The problem is to find the strain along [1-100] under uniaxial stress at which the uniaxial stress of Mg3H4O5 (P-3m1) reaches -3.36 GPa, within 0.30 GPa. Calculations with rev-vdW-DF2 in VASP are used to answer it. Runs may be carried out at -2, -1, +1 and +2 %, and at no other settings.

The first run, at +1 %, gives 1.64 GPa. As the value found so far is too high and more stretching needs more tensile stress, the search continues with -1 %. The result at this setting is -1.71 GPa. A straight line through the last two runs reaches the target at about -2.0 %. The nearest available setting is -2 %, which gives -3.44 GPa. This agrees with the target within the tolerance, and the search concludes.